Wanted is the strain along [001] under uniaxial stress at which the mean nearest-neighbour distance of HfNb4N5 (I4/mmm) comes to 2.219 Å, give or take 0.001 Å. The answer comes from calculations with MACE-MPA-0 in MACE. Results can be obtained at -0.75, 0, +0.75 and +1.5 % only.

The first run, at 0 %, gives 2.216 Å.

So far the value is too low. It is known that stretching a crystal usually moves its atoms apart. This points to +1.5 % as the next setting. The result is 2.221 Å.

A linear estimate from the last two runs puts the target at about +0.90 %. The closest setting on offer is +0.75 %. It gives 2.219 Å.

This is within the tolerance of the target. The search ends with three runs in total.